Using PBE in FLEUR, I look for the pressure at which the band gap of InP (zinc blende) equals 0.83 eV, within 0.01 eV. For the structures themselves I relied on a prior relaxation with PBEsol. Keep in mind that the calculations cover just 0, 1, 2 and 3 GPa. Values in between were not computed.

My first run, at 1 GPa, gives 0.76 eV. Since the result is too low and one run shows no direction, I add a run at 3 GPa. It gives 0.90 eV. A straight line through the last two runs reaches the target at about 2.0 GPa. The nearest setting available is 2 GPa, and it gives 0.83 eV. The target is met at 2 GPa with 0.83 eV, and I stop after three runs.

The following table gathers the runs described above, listed in the order I ran them.

```
pressure (GPa)  band gap (eV)
1                        0.76
3                        0.90
2                        0.83
```